Screening crystals of space group R-3m for a given maximum zone-centre phonon frequency without LO shift

The goal is a crystal with a maximum zone-centre phonon frequency without LO shift of 286.35 cm⁻¹. A deviation of up to 70.00 cm⁻¹ is accepted. There are 11 crystals of space group R-3m to choose from. We calculate them one by one with r2SCAN in VASP 6.6.1.

The following table lists the mean nearest-neighbour distance of the candidates. All values come from earlier calculations.

| candidate | mean nearest-neighbour distance (Å) |
|---|---|
| GaSb | 2.567 |
| PbBi | 3.238 |
| SrZrN2 | 2.370 |
| LuAgO2 | 2.107 |
| KN3 | 1.597 |
| CaZrN2 | 2.318 |
| BaZrN2 | 2.419 |
| BaCN2 | 1.629 |
| KLaO2 | 2.560 |
| CaHgO2 | 2.081 |
| B | 1.720 |

Earlier results for crystals of space group R-3m show that those with a larger mean nearest-neighbour distance mostly have a lower maximum zone-centre phonon frequency without LO shift. This guides the choice of candidate.

The first candidate is BaZrN2. Its maximum zone-centre phonon frequency without LO shift comes out at 578.71 cm⁻¹.

The result is too high. We turn to a larger mean nearest-neighbour distance and choose GaSb (2.567 Å). It yields 245.95 cm⁻¹.

The crystal matches the target within the tolerance. The search ends.